Suppose we need the minimum direct gap of Na3P (P6_3/mmc) to be 0.462 eV, within 0.007 eV. Calculations with PBEsol in SIESTA tell us which biaxial strain in the (0001) plane achieves this. Calculations are available only at the following settings: -2, -1, 0, +1 and +2 %.

A first calculation at -1 % yields 0.513 eV.
The value is too high, and the direction to move is not yet known, so a second run follows at -2 %. It yields 0.538 eV.
A straight line through the last two runs reaches the target at about +1.0 %. The nearest available setting is +1 %, which gives 0.447 eV.
The runs at -1 % and +1 % fall on either side of the target. A run at 0 %, between the two, gives 0.483 eV.
The two neighbouring settings 0 % and +1 % bracket the target of 0.462 eV, and neither comes within the tolerance. The nearer result belongs to +1 % and equals 0.447 eV. Drawing a straight line between the two results suggests that the target would be reached at about +0.6 %.